Setting the band gap of GeO2 (rutile) by varying the pressure

Calculations with PBE in ABINIT are used to find the pressure at which GeO2 (rutile) has a band gap of 1.68 eV, to within 0.04 eV. No settings other than 0, 4, 8 and 12 GPa were considered in the runs.

The first calculation, at 0 GPa, results in 1.15 eV. Since the value at the extreme setting was already too low, the search is limited to the settings on one side. 4 GPa is tried next and gives 1.36 eV. The last step went the right way but not far enough, so 8 GPa, further on, is tried next. It gives 1.56 eV. From the last two runs, a straight line suggests about 10.4 GPa. The closest setting available is 12 GPa, which yields 1.75 eV. No setting meets the target. The neighbouring settings 8 GPa and 12 GPa give results on either side of 1.68 eV, but neither lies within the tolerance. The closer of the two is 12 GPa, with 1.75 eV. Linear interpolation between them reaches the target at about 10.5 GPa.